Searching among crystals that contain gallium for a chosen band gap

In this example we have 12 crystals that contain gallium and want to find one whose band gap is 1.825 eV, within 0.080 eV. The band gap is calculated for one candidate at a time, using r2SCAN in the unnamed code.

To guide the search, we use the mean atomic mass, which is already known for every candidate and is listed in the following table.

```
candidate	structure	mean atomic mass (u)
AlGa3As2P2	R3m	55.99
YGaBN3	P3m1	35.24
GaBPN	P3m1	31.38
AlGa2Ag3Se6	C2	80.32
GaP	wurtzite	50.35
Ga2Ni2N	P4/mmm	54.17
Ga2SbAsN2	P3m1	60.69
AlGa2InAs2N2	Cm	57.39
Ga4Sb2AsP	Cm	78.54
AlGa2InAs4	P-42m	72.62
NaMgGaO3	C2/c	27.50
YSc2Ga2N5	R-3m	38.83
```

Earlier results for crystals that contain gallium show that those with a higher mean atomic mass mostly have a smaller band gap, and we can use this to guide our choice.

The first candidate is Ga2SbAsN2, and the calculation gives a band gap of 0.000 eV. The result is too low. Following our rule, we turn to NaMgGaO3, which has a lower mean atomic mass of 27.50 u, and obtain 2.954 eV. From a linear estimate based on the last two results, the target lies at a mean atomic mass of about 40.19 u. Among those left, YSc2Ga2N5 is nearest (38.83 u) and gives 1.360 eV. A linear estimate from the last two results gives a mean atomic mass of about 35.52 u. The closest remaining candidate is YGaBN3, at 35.24 u. The result is 1.971 eV. At this point the search has come to an end without a match. Judging from the results so far and the rule that guided the search, the crystal we are looking for should have a mean atomic mass between 35.24 u and 38.83 u. However, none of the candidates we have not yet tried falls in that range, so there is nothing left to test. The closest result we obtained was that of YGaBN3, at 1.971 eV, after four runs in total.